Strain along [001] under uniaxial stress needed for a given volume per atom in Mg3BN3 (P4/mmm)

At what strain along [001] under uniaxial stress does the volume per atom of Mg3BN3 (P4/mmm) come to 10.804 Å³, within a tolerance of 0.005 Å³? Calculations with MS1 in VASP 6.6.1 are used to find out. For this question the available runs cover 0, +0.5, +1 and +1.5 % only.

The opening run is made at +1 % and comes out at 10.768 Å³. So far the result is too low. It is known that stretching a crystal usually gives it more volume, so +1.5 % is the natural next step, and it gives 10.804 Å³. This meets the target of 10.804 Å³ within the tolerance, and the search is complete.